At which biaxial strain in the (001) plane does the in-plane stress of Zr2HfTiO8 (P-1) come to -4.9 GPa, within 1.0 GPa? I used PBEsol calculations in SIESTA 5.4.2 to find out. Calculations are possible at -3, -1.5, +1.5 and +3 % only, and at no other setting.

I started at -3 %, which gives -11.2 GPa. The current value is too low. From physics, more stretching needs more tensile stress. The next setting is therefore +1.5 %, and there the value is 4.9 GPa.

Taking the last two runs and joining them by a straight line gives about -1.2 % for the target. Running -1.5 %, the closest available, gives -5.4 GPa. That result lies close enough to the target of -4.9 GPa, and the search stops after three runs.